For Sc2AlGaO6 (Cm), the question is at which pressure the lattice parameter a reaches 12.1558 Å, within 0.0100 Å. Calculations with PBE in SIESTA answer it one run at a time. It helps to keep in mind that the calculations cover just 0, 2.5, 5 and 7.5 GPa, and nothing beyond these settings.

We begin at 0 GPa, which gives 12.2498 Å.

It is known that pressure usually shortens the lattice parameters. Because the result obtained so far is too high, the next run uses 2.5 GPa, and it yields 12.1604 Å. This result is within the tolerance, which brings the search to an end.